# Picking a candidate from crystals of four elements by minimum direct gap

This memo tracks a search through 12 crystals of four elements for a minimum direct gap of 2.353 eV, within 0.100 eV. Each candidate is run separately with r2SCAN in GPAW 26.7.0.

We already have the volume per atom of every candidate from earlier calculations. The table sums it up.

```
candidate,volume per atom (Å³)
BaMgTeSe (R3m),31.332
AlIn2Sb2P (I-4m2),29.772
Sr2TiPbO6 (P4/mmm),13.532
K2Hg3Ge2S8 (C2),26.444
SrPbPBr (Pmm2),41.943
Mg2ZnCdS4 (Cm),22.429
ScCuSeS (Pmm2),22.539
Rb2NaRhF6 (Fm-3m),15.378
Mg2GaAgSe4 (Pmn2_1),25.715
Si2GeCO8 (C2),11.681
BaSrZr2O6 (Imm2),14.387
ZrAl2PbO6 (R32),10.509
```

Among crystals of four elements, those with a larger volume per atom mostly have a smaller minimum direct gap, judging by earlier results. That shapes which candidate we try.

1. We start with ZrAl2PbO6. Its minimum direct gap is 3.019 eV.
2. Too high. Next is BaSrZr2O6, whose volume per atom is larger at 14.387 Å³, and it gives 4.096 eV.
3. The result for BaSrZr2O6 goes the opposite way from what the rule of thumb suggests. Clearly more than volume per atom is at play here. We keep going. Since the value is too high, we try K2Hg3Ge2S8, which has a larger volume per atom of 26.444 Å³. Result: 2.438 eV.

The search is done, since this crystal is the match. Total: three runs.